We search 10 crystals that contain magnesium for one with a band gap of 1.94 eV (to within 0.10 eV), calculating candidates one by one with LDA in GPAW 26.7.0. The geometries used here come from earlier relaxations with PBEsol.

The candidates and their known mean atomic mass are as follows.

\begin{tabular}{lr}
\hline
candidate & mean atomic mass (u) \\
\hline
MgCN2 (R-3m) & 16.08 \\
Mg2ZnCdO4 (Cm) & 36.30 \\
MgBeCd2Se4 (Pmm2) & 71.75 \\
Mg2Zn2SeS3 (Amm2) & 44.32 \\
Mg2HfGeO6 (Cm) & 39.57 \\
MgCd3 (P6\_3/mmc) & 90.38 \\
BaMgBiCl (P4/nmm) & 101.52 \\
MgV2O6 (C2/m) & 24.69 \\
MgCN2 (I-42d) & 16.08 \\
MgIn4HgS8 (F-43m) & 67.19 \\
\hline
\end{tabular}

For crystals that contain magnesium, earlier results suggest that the band gap is mostly smaller where the mean atomic mass is higher, and the search follows this trend.

We start with MgCN2 (R-3m), which gives 3.60 eV. The result is above the target. Next is Mg2Zn2SeS3, with a higher mean atomic mass of 44.32 u, giving 2.00 eV. This is the crystal we were after, which completes the search.